Tuning the Drude plasma energy of Al (fcc) by share of Al replaced by In

This search looks for the share of Al replaced by In at which the Drude plasma energy of Al (fcc) hits 12.261 eV to within 0.100 eV, using PBEsol as implemented in VASP. The setup allows runs at 0, 25, 50, 75 and 100 % and at nothing in between.

We start at 100 % and get 10.708 eV. The first run sat at one end of the available range and came out too low, so only settings on one side remain. The next run uses 75 % and gives 11.020 eV. We moved in the right direction, just not far enough. The next run is at 50 %, further on, and gives 11.868 eV. The last step went the right way but not far enough, so we go further, to 0 %. It gives 12.446 eV. Drawing a straight line through the last two points puts the target near 16 %. So we go to 25 %, which gives 11.948 eV. Between the neighbouring settings 0 % and 25 % the result passes through 12.261 eV, but neither run lands within the tolerance. The nearest is 0 % with 12.446 eV. A straight line between the two results puts the crossing at about 9 %. No setting is found.

All runs from the steps above are gathered here in order of execution.

```
share replaced (%)  Drude plasma energy (eV)
100                                   10.708
75                                    11.020
50                                    11.868
0                                     12.446
25                                    11.948
```